### Searching among crystals that contain tellurium for a given band gap

Our task is to find, among 12 crystals that contain tellurium, a crystal whose band gap is 1.26 eV, within 0.03 eV. Each candidate is calculated in turn with TASK, using GPAW. We did not relax the structures with the same method: that step had already been done with r2SCAN+rVV10.

We start from the mean atomic mass of the candidates, known in advance and given in the following table.

| candidate | mean atomic mass (u) |
|---|---|
| MgSnTeS (R3m) | 75.7 |
| Sn3Sb6Te7Se5 (P1) | 113.1 |
| W4Te7Se (Pm) | 142.3 |
| ScGe2SbTe5 (P3m1) | 105.6 |
| SnSb2TeSe3 (P1) | 103.8 |
| GeBiSbTe4 (Cm) | 130.5 |
| Sn3Sb6Te11Se (Cm) | 122.3 |
| Sn2TeSe (Pmn2_1) | 111.0 |
| W3Te5O (Cm) | 133.9 |
| W3Te5Se (Cm) | 140.9 |
| W3Te5S (Cm) | 135.7 |
| SnSb2Te4 (C2/m) | 124.7 |

We let earlier results for crystals that contain tellurium guide the choice. In those, a higher mean atomic mass mostly came with a larger band gap.

The search opens with GeBiSbTe4. Its band gap is 0.50 eV. The value lies below the target. Moving to a higher mean atomic mass, we calculate W3Te5Se, whose mean atomic mass is 140.9 u, and get 1.26 eV. This is the crystal we were looking for, and the search ends here after two runs.